Finding the pressure that gives Sr2ZrTiO6 (Amm2) a wanted minimum direct gap

At which pressure does the minimum direct gap of Sr2ZrTiO6 (Amm2) reach 2.98 eV, within 0.01 eV? We answer this with PBEsol calculations in VASP 6.6.1. Keep in mind that runs can be done at 0, 2, 4 and 6 GPa and nowhere in between.

We start at 0 GPa and get 3.07 eV.

The first result, taken at an end of the range, was too high. That leaves settings on one side only, so we go on with 4 GPa, which yields 2.88 eV.

From the last two runs, a linear estimate puts the target at about 1.9 GPa. At 2 GPa, the nearest available setting, the result is 2.97 eV.

This is within the tolerance, so the search stops here.

The following table summarises each run in the order of calculation.

```
pressure (GPa),minimum direct gap (eV)
0,3.07
4,2.88
2,2.97
```